Which of these 10 crystals of space group P-3m1 that contain gold reaches a maximum zone-centre phonon frequency without LO shift of 198 cm⁻¹, to within 2 cm⁻¹? Candidates were calculated one by one, PET-MAD-S 1.6 in UPET. Candidates with their known mean atomic mass:

```
candidate,mean atomic mass (u)
InAu3Ge4,124.53
InAg2Au,131.88
InAuPd2Sn2,127.01
In2CuAu,122.54
CdAg2Au,131.28
InAu3Pd4,141.43
InCu2Au,109.72
CdAuSn2,136.70
CuAu2Sn3,135.60
AlAuSn2,115.34
```

Among crystals of space group P-3m1 that contain gold, a higher mean atomic mass has mostly gone with a lower maximum zone-centre phonon frequency without LO shift in earlier results, so the search uses that.

Starting with InAg2Au, the maximum zone-centre phonon frequency without LO shift comes out as 165 cm⁻¹.

Too low, so next a crystal with a lower mean atomic mass: InAu3Ge4 (124.53 u), which gives 175 cm⁻¹.

Too low. Moving to a lower mean atomic mass, I ran AlAuSn2 (mean atomic mass 115.34 u) and got 286 cm⁻¹.

A linear estimate through the last two runs gives about 122.63 u in mean atomic mass. The closest candidate not yet run is In2CuAu, at 122.54 u. It gives 199 cm⁻¹.

That is close enough to 198 cm⁻¹ to be within the tolerance, so this crystal is the one sought.